The aim is to find the share of Cd replaced by Mg that gives ZnCdO2 (P3m1) a band gap of 1.7 eV, within 0.1 eV. This is worked out with a series of calculations using PBEsol in Quantum ESPRESSO. The possible settings are 0, 25, 50, 75 and 100 %. Runs at other values are not an option.

The search opens at 0 %, with a result of 0.0 eV.

The opening run sat at one end of the range of settings, and its value was too low. With only one direction left to explore, we move to 50 %, which produces 0.8 eV.

The step was in the right direction but too short, so we go on to 75 % and get 1.3 eV.

The last two runs, joined by a straight line, reach the target at roughly 95 %. So the next run is at 100 %, the nearest setting available, giving 1.7 eV.

This meets the target of 1.7 eV within the tolerance, so no further runs are needed. In all, the search took four runs.